Which strain along [11-20] under uniaxial stress gives YHSe (P-6m2) the wanted uniaxial stress

At what strain along [11-20] under uniaxial stress does the uniaxial stress of YHSe (P-6m2) reach 3.545 GPa, within 0.400 GPa? Calculations with r2SCAN+rVV10 in VASP 6.6.1 answer this. Runs are available only at -2.4, -1.2, +1.2 and +2.4 %.

At -2.4 %, the first result is -4.232 GPa.

So far the result is too low. Since more stretching needs more tensile stress, the search moves to +1.2 %. The value there is 1.921 GPa.

The next setting comes from a straight line through the last two runs, which gives about +2.2 %. The nearest available choice is +2.4 %. The run there gives 3.710 GPa.

That is within the allowed distance from 3.545 GPa. The search is complete.